Setting the volume per atom of SiO2 (P6_222) through the biaxial strain in the (0001) plane

At which biaxial strain in the (0001) plane does the volume per atom of SiO2 (P6_222) reach 14.107 Å³, within 0.010 Å³? PET-OMat-S calculations in UPET 0.3.1 answer this. Calculations are available only at the following settings: -1, -0.5, 0, +0.5 and +1 %.

The search begins at 0 %, with a result of 14.020 Å³. The value so far is too low. Since stretching a crystal usually gives it more volume, the next run uses +1 %, which gives 14.137 Å³. Since the results at 0 % and +1 % bracket the target, a run at +0.5 % comes next and gives 14.079 Å³. Between the adjacent settings +0.5 % and +1 % the result passes through 14.107 Å³, but neither setting gives a value within the tolerance. The best available choice is +0.5 %, at 14.079 Å³. The target would be reached at about +0.74 % on a straight line between the two results.